# Search among crystals that contain lutetium for a crystal with a given maximum zone-centre phonon frequency without LO shift

Among 13 crystals that contain lutetium, a crystal with a maximum zone-centre phonon frequency without LO shift of 849.92 cm⁻¹, within 20.00 cm⁻¹, was sought. Candidates were calculated one after another using MACE-MPA-0 in MACE 0.3.16. The following values of bulk modulus, one per candidate, came from earlier calculations.

| candidate | bulk modulus (GPa) |
|---|---|
| LuZnAlPd (F-43m) | 103.4 |
| LuAl3O6 (R3) | 192.3 |
| Lu2O3 (P-3m1) | 165.2 |
| Lu2CuO4 (I4/mmm) | 160.1 |
| KLuSn2O6 (P4/mmm) | 151.6 |
| LuYAl2O6 (P4/mmm) | 196.8 |
| Lu2MgHfO6 (R3) | 142.7 |
| LuGaO3 (cubic perovskite) | 196.1 |
| CaLu2ZrCu4 (R-3m) | 67.3 |
| Lu2ScAlO6 (C2/m) | 170.1 |
| LuScAl2O6 (P-3m1) | 183.2 |
| LuScAl2O6 (P4/mmm) | 208.6 |
| La2LuInO6 (R3) | 120.6 |

For crystals that contain lutetium, earlier results indicated that maximum zone-centre phonon frequency without LO shift mostly rose with bulk modulus, with a higher bulk modulus giving a higher maximum zone-centre phonon frequency without LO shift. Candidates were chosen accordingly.

The first candidate was La2LuInO6, with a maximum zone-centre phonon frequency without LO shift of 541.46 cm⁻¹.

The value was too low. The search moved to a higher bulk modulus with LuScAl2O6 (P-3m1) (183.2 GPa), which gave 774.76 cm⁻¹.

A straight line through the last two results gave about 203.4 GPa for the bulk modulus at the target. The candidate left closest to this was LuScAl2O6 (P4/mmm), at 208.6 GPa, and it gave 844.48 cm⁻¹.

This crystal met the tolerance, and the search ended with it. In total, three runs were made.